**Search for the pressure at which GaCuSeS (Cc) reaches a set volume per atom**

The question is at which pressure the volume per atom of GaCuSeS (Cc) reaches 18.280 Å³, within 0.080 Å³. I answer it with PBEsol calculations in VASP 6.6.1. I can run the calculations only at the following settings: 0, 2, 4 and 8 GPa.

At 0 GPa, the first calculation yields 19.827 Å³. The result so far is too high. Since pressure lowers the volume per atom, I move to 4 GPa, which gives 18.943 Å³.

The linear estimate from the last two runs is about 7.0 GPa. The closest setting is 8 GPa. It gives 18.238 Å³. The result lies within the tolerance. I end the search after three runs.

The table below lists all runs described above, in the order in which I made them.

```
pressure (GPa)  volume per atom (Å³)
0                             19.827
4                             18.943
8                             18.238
```